## Screening crystals that contain indium for a target estimated Vickers hardness

The question was which of these 10 crystals that contain indium has an estimated Vickers hardness of 5.0 GPa, give or take 0.1 GPa. I ran the candidates one by one with GFN1-xTB in tblite.

From earlier calculations, the candidates have the following bulk moduli.

```
candidate           bulk modulus (GPa)
Al3GaIn2P6 (Cm)                     70
Al3Ga2InAs3P3 (Cm)                  62
AlGa2In3P6 (P31m)                   71
Ga4In2As3P3 (Cm)                    67
AlGa4InAs6 (P3m1)                   60
Al2Ga3InAs6 (C222)                  51
AlGaInAs3 (Cm)                      60
Ga2In3As4P (R3m)                    60
In4AsP3 (Cm)                        64
AlGa3In2P6 (Pm)                     72
```

Earlier results help here. For crystals that contain indium, those with a higher bulk modulus mostly show a higher estimated Vickers hardness. So the bulk modulus guides the search.

First up was Ga2In3As4P. The result was 2.6 GPa. That falls short. A crystal with a higher bulk modulus should help, so I ran AlGa2In3P6, whose bulk modulus is 71 GPa. It gave 4.8 GPa. A linear estimate from the last two results points to a bulk modulus near 72 GPa. The closest remaining candidate is AlGa3In2P6 (72 GPa). The result was 5.0 GPa. This one fits, so I stopped here.